Calculations with PBE in SIESTA serve to locate the biaxial strain in the (111) plane at which MgO (rock salt) reaches a density of 3.47 g/cm³, within 0.01 g/cm³. The available settings were limited to -1.6, -0.8, 0, +0.8 and +1.6 %.

A first run is made at 0 % and gives 3.42 g/cm³. So far the result is too low, and because stretching a crystal usually lowers its density, the search moves to −1.6 %. There the calculation gives 3.52 g/cm³. According to a straight line through the two latest runs, the target should be met near −0.80 %. The nearest setting, −0.8 %, gives 3.47 g/cm³. This is within the tolerance, and the search ends after three runs.